The question is which of 12 crystals of two elements has a band gap of 1.741 eV, within 0.090 eV. The band gap is calculated for one candidate at a time with WC in ABINIT 10.8.3. These calculations start from structures that had already been relaxed with PBEsol.

Below are the candidates together with their mean atomic mass, which is known already.

| candidate | structure | mean atomic mass (u) |
|---|---|---|
| AlAg | WC type | 67.43 |
| SiGe | P3m1 | 50.36 |
| Ge3N4 | P6_3/m | 39.13 |
| CaSi2 | I4_1/amd | 32.08 |
| CoPd | P4/mmm | 82.68 |
| GeS2 | P3_221 | 45.58 |
| Al4C3 | R-3m | 20.57 |
| SiC | P6_3mc | 20.05 |
| MgO | wurtzite | 20.15 |
| HgO | wurtzite | 108.29 |
| In2O3 | R-3c | 55.53 |
| CaSi2 | CdI2 type | 32.08 |

Since earlier results for crystals of two elements show that a higher mean atomic mass mostly comes with a smaller band gap, that relation is used to decide which candidate to try.

First up is CoPd, with a result of 0.000 eV.

As the result lies below the target, the search continues with Ge3N4, where the mean atomic mass is lower at 39.13 u, and obtains 2.115 eV.

The last two results, joined by a straight line, suggest a mean atomic mass of about 46.83 u. That makes GeS2 the next choice, with 45.58 u, and it returns 1.704 eV.

This is the one we were after, which ends the search after three runs.